Target lattice parameter b of PdPtSi2 (Pmc2_1): determination of the share of Si replaced by Ge

At which share of Si replaced by Ge does the lattice parameter b of PdPtSi2 (Pmc2_1) reach 6.124 Å, within 0.002 Å? Calculations with PET-MAD-S 1.6 in UPET answer this. The choice of setting is restricted to 0, 6.25, 12.5 and 25 %.

First run: 0 %, with 6.088 Å.

The first run sat at one end of the settings and fell short of the target. Only one side is left to search, so 6.25 % comes next, with 6.095 Å.

By a straight line through the last two results, the target lies at about 32.1 %. Run at the nearest setting, 25 %: 6.125 Å.

The result is within the tolerance, so the search stops here, after three runs.